Using the unnamed code with PBEsol, we determine the share of Te replaced by S at which the longitudinal speed of sound of ZnCd2Te3 (C2) comes to 3.942 km/s, allowing a tolerance of 0.090 km/s. Runs are limited to 0, 16.7, 50 and 83.3 %, and no intermediate settings are available.

A first calculation is made at 16.7 % and gives 3.484 km/s.

As the result is too low and the direction of change is not yet known, a second calculation follows at 83.3 %. It yields 4.227 km/s.

Drawing a straight line through the two most recent points gives about 58 % for the target. The closest setting we can use is 50 %, and it yields 3.777 km/s.

None of the available settings gives a result within the tolerance of the target value. The target, 3.942 km/s, lies between the results for 50 % and 83.3 %, which are adjacent settings. The closest result is 3.777 km/s, for 50 %, and a straight line between the two results meets the target at about 62 %.